## Finding among crystals that contain osmium a crystal with a given mean nearest-neighbour distance

Among 11 crystals that contain osmium, the workflow searches for one with a mean nearest-neighbour distance of 2.7613 Å within 0.0300 Å. The mean nearest-neighbour distance is obtained from optB88-vdW calculations in CP2K 2026.2, one candidate at a time. Each candidate's mean atomic mass is already known. The table below lists these values.

```
candidate          mean atomic mass (u)
OsS2 (rutile)                        85
OsO2 (rutile)                        74
OsO3 (ReO3 type)                     60
OsSe2 (rutile)                      116
YOs2Si2 (I4/mmm)                    105
Ti3RuOs2 (P-3m1)                    104
LuOs2Si2 (I4/mmm)                   122
TiOs (CsCl type)                    119
OsSbS (P2_1/c)                      115
OsSi (CsCl type)                    109
YOs2 (P6_3/mmc)                     156
```

Among crystals that contain osmium, a higher mean atomic mass has mostly gone with a larger mean nearest-neighbour distance in earlier results. This trend guides the choice of candidates. For the first candidate, Ti3RuOs2, the calculation gives 2.6747 Å. The result is below the target. The search therefore moves to a crystal with a higher mean atomic mass, OsSbS (115 u), which gives 2.4564 Å. The value for OsSbS went in the wrong direction, despite what the mean atomic mass suggested. The mean atomic mass alone does not fix the result, so the search carries on. Since the value is too low, a candidate with a higher mean atomic mass is chosen next. This is YOs2, whose mean atomic mass is 156 u, and its result is 2.7790 Å. The search is complete after three runs, because this crystal matches the target within the tolerance.